### A target maximum atomic spin moment among crystals of two elements

Question: which of 9 crystals of two elements has a maximum atomic spin moment of 3.9 μB, within 0.1 μB? We calculate the maximum atomic spin moment with PBEsol in FLEUR, one candidate at a time. From earlier calculations, the density of states near the Fermi level of each candidate is already known:

| candidate | DOS within 0.2 eV of the Fermi level (states/eV per atom) |
|---|---|
| Mn3Pd (Cu3Au type) | 1.3 |
| Co5Cu (C2/m) | 1.0 |
| Co4Ni (Immm) | 1.1 |
| FeNi3 (Pmmm) | 1.0 |
| Co2Cu3 (R-3m) | 0.9 |
| MnAg (CsCl type) | 0.6 |
| NiAu (C2/m) | 1.2 |
| Ni3Ag2 (R-3m) | 1.2 |
| MnAs (NiAs type) | 0.7 |

The choice is guided by earlier results for crystals of two elements, in which a higher density of states near the Fermi level mostly meant a smaller maximum atomic spin moment.

Co4Ni first. Its maximum atomic spin moment is 1.7 μB. Too low, so we go to a lower density of states near the Fermi level: MnAs (0.7 states/eV per atom), which gives 2.4 μB. The value falls short. A lower density of states near the Fermi level should help, so MnAg, at 0.6 states/eV per atom. It gives 3.9 μB. That settles it. This crystal is the one looked for.